The volume per atom of NaLiMn4S8 (F-43m) as a function of pressure, and where it hits the target

Target: a volume per atom of 17.85 Å³ for NaLiMn4S8 (F-43m), with a tolerance of 0.30 Å³. The setting to vary is the pressure, and the calculations use MACE-MPA-0 in MACE. The settings available for the runs are 0, 5, 10 and 15 GPa, and no others.

The first run, at 5 GPa, gives 17.06 Å³.

The value so far is too low. Since pressure lowers the volume per atom, we move to 0 GPa, which gives 18.36 Å³.

Between the neighbouring settings 0 GPa and 5 GPa lies the target of 17.85 Å³, and neither result is within the tolerance. The nearest is 0 GPa, at 18.36 Å³. Linear interpolation between the two results places the target at roughly 2.0 GPa.